The question addressed here is which biaxial strain in the (0001) plane brings the volume per atom of NbWSe2S2 (P-6m2) to 19.585 Å³, to within 0.060 Å³, and it is answered by a series of PBE+D3(BJ) calculations with GPAW 26.7.0. The setup permits computations at -1, 0, +1 and +2 %, and no further settings are included in the series.

We begin at 0 %, where the calculation yields 19.135 Å³. As the current result is too low and stretching a crystal usually gives it more volume, the search continues on the side this indicates, with +1 %. That run gives 19.458 Å³. Moving on in the same direction, as the last step did not go far enough, we calculate at +2 % and obtain 19.770 Å³. No available setting meets the tolerance. The target of 19.585 Å³ lies between the results for the neighbouring settings +1 % and +2 %, but neither comes close enough. The closer of the two is +1 %, with 19.458 Å³, and a straight line between the two results reaches the target at about +1.4 %.

For reference, all runs are summarized below in the order in which they were made.

```
strain (%)	volume per atom (Å³)
0	19.135
1	19.458
2	19.770
```